Using PBEsol in Quantum ESPRESSO 7.5, we calculate the density of ScTaO4 (P2/c) at several settings of the biaxial strain in the (100) plane, looking for the one that gives 6.996 g/cm³ within 0.007 g/cm³. Runs are available at -0.8, 0, +0.8 and +1.6 % and at no other settings.

The first run, at 0 %, gives 6.946 g/cm³. The value so far is too low. We know that stretching a crystal usually lowers its density, so the next setting to try is -0.8 %. It gives 6.997 g/cm³. This result is close enough to the target, so the search stops after two runs.